## Search over biaxial strain in the (001) plane for a target Poisson's ratio of LiBO2 (I-42d)

The aim is to find the biaxial strain in the (001) plane at which LiBO2 (I-42d) has a Poisson's ratio of 0.2220 to within 0.0010. Each run is a PBEsol calculation in Quantum ESPRESSO. No settings other than -0.75, 0, +0.75 and +1.5 % can be run.

A first calculation at 0 % returns 0.2194. The result falls short of the target. A run at +1.5 % shows which way to move, giving 0.2061. The change was in the wrong direction. A run at -0.75 %, on the opposite side, yields 0.2257. Between the neighbouring settings -0.75 % and 0 %, the result crosses 0.2220, but neither setting lands within the tolerance. The nearest result is 0.2194, at 0 %. Interpolating linearly between the two gives about -0.31 % for the target.